We want a minimum optical phonon frequency of 94.1 cm⁻¹ for BiSbO4 (Cmmm), within 4.0 cm⁻¹. The setting to change is the biaxial strain in the (001) plane. All runs are PBEsol calculations in VASP. We can only run the calculation at -1.6, -0.8, 0, +0.8 and +1.6 %. No other settings are available.

Our first calculation is at 0 %. It yields 66.0 cm⁻¹.
The value is too low. We do not yet know the direction, so a second run is made at -1.6 %. The result is 18.4 cm⁻¹.
The linear estimate from the last two runs is about +0.94 %. The closest setting we can use is +0.8 %. There the result is 79.7 cm⁻¹.
A straight line through the last two runs reaches the target at about +1.36 %. The nearest available setting is +1.6 %. It gives 91.9 cm⁻¹.
This meets the target. The search is over after four runs.